This workflow searches 15 crystals of space group I-42d for a mean nearest-neighbour distance of 1.902 Å, accepting results within 0.030 Å. Each candidate is calculated in turn with PBEsol in VASP 6.6.1. The table below gives the known mean atomic mass of every candidate.

```
candidate  mean atomic mass (u)
CuSnP2                       61
Ga2SnTe                      96
ZnGeP2                       50
CdSnP2                       73
InCuSe2                      84
GaAgTe2                     108
SnS2                         61
ZnSnO2                       54
AlCuS2                       39
SnPbAs2                     119
CuAsN2                       42
BeSiN2                       16
MgSiN2                       20
BeSnO2                       40
SrSiAs2                      66
```

Earlier results for crystals of space group I-42d show that those with a higher mean atomic mass mostly have a larger mean nearest-neighbour distance, and this guides the choice of the next candidate.

For the first candidate, SnS2, the result is 2.411 Å.

As the value exceeds the target, a crystal with a lower mean atomic mass is chosen next. This is BeSiN2, at 16 u, and the result is 1.752 Å.

Drawing a straight line through the two most recent results points to a mean atomic mass near 26 u. We therefore try MgSiN2 (20 u) and obtain 1.840 Å.

The last result is short of the target, so the search moves to BeSnO2, which has a higher mean atomic mass (40 u). It returns 1.861 Å.

Too low. The next choice is CuAsN2, whose mean atomic mass of 42 u is higher, and it yields 1.890 Å.

This is the crystal the search was looking for, so it ends here.